Screening crystals that contain lithium by minimum direct gap

Of 14 crystals that contain lithium, I want the one whose minimum direct gap is 3.761 eV, within 0.200 eV. Calculations with PBE0@PBE in GPAW are done for one candidate at a time. All structures had first been relaxed using r2SCAN. For all candidates the mean atomic mass is known in advance:

| candidate | structure | mean atomic mass (u) |
|---|---|---|
| LiSi2N3 | Cmc2_1 | 17.52 |
| LiF | rock salt | 12.97 |
| LiNbO3 | R-3c | 29.57 |
| Cs2LiLaCl6 | Fm-3m | 62.44 |
| SrLiZrNbO6 | F-43m | 37.47 |
| LiNO3 | R-3c | 13.79 |
| LiInSe2 | I-42d | 69.93 |
| LiCNO | R3m | 12.24 |
| LiInS2 | I-42d | 46.47 |
| Li2Te | antifluorite | 47.16 |
| KLi2InF6 | Fm-3m | 28.18 |
| Ba2Li2CS | P-6m2 | 55.44 |
| LiAgCl2 | R-3m | 46.43 |
| Li2HgI4 | I-4 | 103.15 |

For crystals that contain lithium, those whose mean atomic mass is higher have mostly had a minimum direct gap that is smaller, according to earlier results. That guides which candidate comes next.

First candidate: Cs2LiLaCl6, with a minimum direct gap of 7.333 eV. Above target. The next choice is Li2HgI4, with a higher mean atomic mass of 103.15 u, giving 3.772 eV. That matches the target of 3.761 eV, and the search stops after two runs.